Determination of the biaxial strain in the (111) plane required for a target strain normal to the plane in Mg3ZnTe4 (P-43m)

Calculations at the PET-OMat-S+D3(BJ) level with UPET 0.3.1 were used to find the biaxial strain in the (111) plane for which the strain normal to the plane of Mg3ZnTe4 (P-43m) equals 1.7 % to within 0.2 %. Runs can be performed only at the settings -2, -1, +1 and +2 %, and no intermediate values are accessible.

At +2 %, a value of −1.7 % was obtained.

The value obtained so far was too low. Since a crystal that is stretched in a plane usually gets thinner across it, the search moved to +1 %, which gave −0.9 %.

A linear estimate from the previous two runs suggests −2.3 %. Accordingly, −2 % was chosen as the nearest available setting, yielding 1.7 %.

The deviation from the target of 1.7 % is smaller than the tolerance, and the search was stopped at this point.